A crystal with a Debye temperature of 237.2 K, within 10.0 K, is sought among 10 crystals that contain yttrium. One candidate at a time is calculated with PBEsol in the unnamed plane-wave code. We list the volume per atom of the candidates in the table below. The values are taken from earlier calculations.

| candidate | structure | volume per atom (Å³) |
|---|---|---|
| YZrN2 | R-3m | 12.847 |
| YScInN3 | P3m1 | 12.646 |
| Ce2YO3 | P-3m1 | 14.388 |
| Y6O | P-31m | 26.401 |
| YP | rock salt | 21.992 |
| ThY3N4 | Pm-3m | 15.055 |
| Y3Sc2InN6 | P3m1 | 12.945 |
| YInCO | P6_3mc | 15.381 |
| Y3Sc2InSb6 | P3m1 | 27.118 |
| Y2Ge2O7 | C2/m | 14.006 |

We rely on a trend found in earlier results for crystals that contain yttrium. A larger volume per atom there mostly comes with a lower Debye temperature. This trend informs which candidate to try.

Starting with Y3Sc2InN6, the result is 625.4 K. The value lies above the target. The next choice is Y6O, with a larger volume per atom of 26.401 Å³. It gives 279.2 K. Since the value is too high, Y3Sc2InSb6 is taken next for its larger volume per atom of 27.118 Å³. The result is 238.2 K. The crystal therefore meets the target. No further candidates were examined.